# Locating the share of Ge replaced by Sn at which Si5Ge3 (Amm2) attains a target Young's modulus

We determine the share of Ge replaced by Sn at which the Young's modulus of Si5Ge3 (Amm2) reaches 138 GPa to within 2 GPa, using r2SCAN calculations in VASP. The settings considered here are limited to 0, 33.3, 66.7 and 100 %.

At 66.7 %, the first run returns 126 GPa. As the result lies below the target and the direction of change is not yet known, a second calculation is carried out at 33.3 %. It gives 139 GPa. This value meets the target within the tolerance, and no further calculations are required. Interpolation between runs places the exact target of 138 GPa at approximately 35.9 %.